Finding a crystal with a set elastic constant C12 among crystals that contain europium

Which of 11 crystals that contain europium has an elastic constant C12 of 47.2 GPa, within 4.0 GPa? The elastic constant C12 is calculated with MACE-MPA-0 in MACE, one candidate at a time.

The candidates and their formation energies, known from earlier runs:

```
candidate  structure  formation energy (eV/atom)
BaEuTi2O6     P4/mmm                       -3.26
EuSe       rock salt                       -2.07
EuCd2SbAs      P-3m1                       -0.56
Eu2Al3In        R-3m                       -0.40
LaEuO3          P3m1                       -3.22
CaEuTi2O6     P4/mmm                       -3.26
EuAgPdAs2     P4/nmm                       -0.68
EuGaRu2As       I4mm                       -0.56
EuSnCl2O2       P4mm                       -1.94
EuTi2PbO6     P4/mmm                       -2.88
EuZnS2          R-3m                       -1.25
```

Within crystals that contain europium, earlier results suggest that a higher formation energy mostly means a lower elastic constant C12. Candidates picked with that in mind.

First candidate: EuTi2PbO6, elastic constant C12 116.8 GPa. Result above target. Next candidate EuCd2SbAs, whose formation energy of -0.56 eV/atom is higher. It gives 37.5 GPa. Linear estimate from the last two results: target near a formation energy of -0.84 eV/atom. Closest remaining candidate is EuAgPdAs2 (-0.68 eV/atom). Result: 46.5 GPa. This is the crystal sought (target 47.2 GPa). Search stopped after three runs.